### The surface energy of films that contain cadmium: a screening for a target value

Among 10 films that contain cadmium, the aim is to find one with a surface energy of 0.716 J/m², within 0.020 J/m². The surface energy is calculated with SevenNet-0+D3(BJ) in SevenNet 0.13.0, one candidate at a time. Previous calculations have determined the mean nearest-neighbour distance of all candidates. The table gives these results.

| candidate | crystal structure | film | mean nearest-neighbour distance (Å) |
|---|---|---|---|
| MgCdS2(11-20) | R3m | 8.1 Å | 2.426 |
| CdSe(110) | zinc blende | 10.7 Å | 2.626 |
| ZnCdTeSe(11-20) | R3m | 6.6 Å | 2.523 |
| HgCdSe2(11-20) | P3m1 | 8.8 Å | 2.620 |
| AlInCdO4(11-20) | R3m | 5.0 Å | 1.956 |
| ZnCdSe2(11-20) | P3m1 | 4.1 Å | 2.454 |
| CdTe(10-10) | wurtzite | 16.2 Å | 2.797 |
| CdZnS2(11-20) | P3m1 | 5.9 Å | 2.348 |
| Mg2ZnCdS4(11-20) | P3m1 | 10.1 Å | 2.384 |
| ZnCdTe2(11-20) | P3m1 | 8.8 Å | 2.665 |

In films that contain cadmium, the surface energy and the mean nearest-neighbour distance have mostly varied in opposite directions in earlier results. The search relies on this tendency when choosing candidates.

For the first candidate, CdTe(10-10), the surface energy is 0.315 J/m². The target lies above this value. The next crystal should have a smaller mean nearest-neighbour distance, and MgCdS2(11-20), at 2.426 Å, is chosen. Its result is 0.702 J/m². This crystal is therefore the one sought, and the search ends.